The aim is to find the pressure at which the volume per atom of Sr3SiS (P3m1) reaches 32.0 Å³, within 0.3 Å³. Calculations with PET-OMAD-S in UPET 0.3.1 answer this. The set of possible settings was limited to 0, 1, 2 and 4 GPa.

We begin at 0 GPa. The result is 33.0 Å³. The result so far is too high. It is known that pressure lowers the volume per atom. The next run therefore uses 2 GPa. It gives 30.2 Å³. A straight line through the last two runs reaches the target at about 0.7 GPa. The nearest available setting is 1 GPa. It gives 31.4 Å³. The target of 32.0 Å³ is not reached within the tolerance by any available setting. It lies between the results of the neighbouring settings 0 GPa and 1 GPa. The nearer result is 31.4 Å³, obtained with 1 GPa. A linear estimate places the target at about 0.6 GPa.